I look among 13 films that contain indium for one with a surface energy of 0.50 J/m², to within 0.04 J/m². Each candidate is calculated in turn with MACE-MPA-0 in MACE. Table of mean nearest-neighbour distance for the candidates, taken from earlier calculations:

```
candidate         crystal structure    film  mean nearest-neighbour distance (Å)
CuInS2(110)                   I-42d   7.8 Å                                2.322
KIn4(100)                    I4/mmm   7.4 Å                                3.174
Ga3InP4(010)                     Cm   7.8 Å                                2.374
AlIn2Cu3O6(100)                C2/m  10.1 Å                                1.909
Ga2In3As5(11-20)                R3m   8.4 Å                                2.547
YInN2(001)                 I4_1/amd   9.4 Å                                2.323
GaInSb2(11-20)                 P3m1   8.9 Å                                2.714
InSb(100)                     I-4m2  17.4 Å                                3.035
GaInO3(0001)                    R-3   9.4 Å                                2.005
AlInO3(11-20)                   R3m   6.5 Å                                1.892
In3SbAsP(010)                    Cm   4.4 Å                                2.591
Sc2InN3(10-10)                P-3m1   8.4 Å                                2.099
Ga3InN4(010)                     Cm   8.3 Å                                1.941
```

For films that contain indium, earlier results suggest that the surface energy is mostly lower where the mean nearest-neighbour distance is larger. I pick candidates on that basis.

Run 1 is GaInSb2(11-20), giving 0.35 J/m². Too low, so next a crystal with a smaller mean nearest-neighbour distance: Ga2In3As5(11-20), at 2.547 Å. It gives 0.45 J/m². Drawing a straight line through the last two points, I expect the target near a mean nearest-neighbour distance of 2.464 Å. I take Ga3InP4(010) (2.374 Å) and get 0.63 J/m². Stopping the search. The rule I followed, together with the results so far, points to a mean nearest-neighbour distance between 2.374 Å and 2.547 Å for the crystal I am after. I have no untried candidate in that window. Of everything I computed, Ga2In3As5(11-20) came closest, at 0.45 J/m².